A search among crystals that contain bromine for a target elastic constant C33

The question considered here is which of 14 crystals that contain bromine reaches an elastic constant C33 of 30 GPa to within 2 GPa. Calculations in UPET with PET-MAD-S 1.6+D3(BJ) address it, candidate by candidate.

Previous calculations have established the formation energy of each candidate. The table below presents these values.

| candidate | structure | formation energy (eV/atom) |
|---|---|---|
| MgSn2Br6 | P-31m | −1.236 |
| MoPBr | P6_3mc | −0.364 |
| LiBiBr4 | R-3m | −0.980 |
| LiSbBr4 | R-3m | −0.874 |
| Zn2PBr | R3m | −0.551 |
| Rb4TiPtBr12 | P-3m1 | −1.617 |
| Ca2H2BrCl | P4mm | −1.724 |
| Ca2BrCl3 | P3m1 | −2.718 |
| CdPtBr6 | R-3m | −0.761 |
| ZnCdAsBr | R3m | −0.419 |
| ZnCd3Br2Cl6 | P3m1 | −1.351 |
| Cd2BrCl3 | P3m1 | −1.372 |
| CuAgBrCl | P3m1 | −0.510 |
| Zn2BrCl3 | P3m1 | −1.335 |

Among crystals that contain bromine, a higher formation energy has generally been found to accompany a higher elastic constant C33 in earlier results. The selection of candidates is guided accordingly.

For Ca2BrCl3, the first crystal considered, the elastic constant C33 comes out as 20 GPa. The result is below the target, which points to a crystal with a higher formation energy. For Ca2H2BrCl, with a formation energy of −1.724 eV/atom, the value obtained is 29 GPa. As this value is within the tolerance of the target, the search is concluded, and this crystal is the one sought.